This section seeks the biaxial strain in the (001) plane at which Cu4Au3 (Imm2) attains a volume per atom of 13.968 Å³, to within 0.010 Å³, using PBEsol as implemented in VASP. Calculations are available only at -2, -1, 0, +1 and +2 %, so the answer can be given only in terms of these settings.

A first calculation at 0 % gives a value of 13.889 Å³. The value obtained so far is too low, and since stretching a crystal usually gives it more volume, the next run was placed at +1 %, which gave 13.972 Å³. This lies within the tolerance of the target, and the search therefore ends here.